At what biaxial strain in the (001) plane does HfTiO4 (P-42_1m) reach an electronic permittivity of 6.12, to within 0.01? To find out, we run PBEsol calculations in VASP at several settings. The set of settings that can be run is fixed to -1.6, -0.8, 0, +0.8 and +1.6 %.

Running at 0 % first, we obtain 6.15. We are above the target, but one run does not give us a slope. At -1.6 %, the next run gives 6.20. From the last two runs, a linear estimate lands at about +0.96 %. The closest setting we have is +0.8 %. There the value is 6.12. The result falls within the tolerance, which completes the search.